We looked for the biaxial strain in the (001) plane at which RuSb2 (Pnnm) has a density of 8.74 g/cm³, to within 0.03 g/cm³, using r2SCAN in VASP 6.6.1. Calculations could be set up at -2, -1, 0, +1 and +2 % and at no other settings.

At 0 %, the first calculation gave 8.88 g/cm³.

Because stretching a crystal usually lowers its density and the last result was too high, the next setting followed directly: +2 %. Its run gave 8.61 g/cm³.

Drawing a straight line through the last two results put the target near +1.0 %. The closest setting we could use was +1 %. It gave 8.75 g/cm³.

The value was within the tolerance, so we stopped after three runs.

All runs described above are listed below in the order in which they were made.

\begin{tabular}{lr}
\hline
strain (\%) & density (g/cm³) \\
\hline
0 & 8.88 \\
2 & 8.61 \\
1 & 8.75 \\
\hline
\end{tabular}